At which pressure does the minimum direct gap of KI (rock salt) come to 5.252 eV, within 0.030 eV? This is determined below with r2SCAN in GPAW. The settings considered here are restricted to 0, 1.5, 3 and 4.5 GPa.

Starting at 3 GPa, the calculation gives 5.075 eV.

As the value lies below the target and one run alone does not indicate the trend, 4.5 GPa is tried next, giving 5.249 eV.

This lies within the tolerance, and the search was concluded after two runs.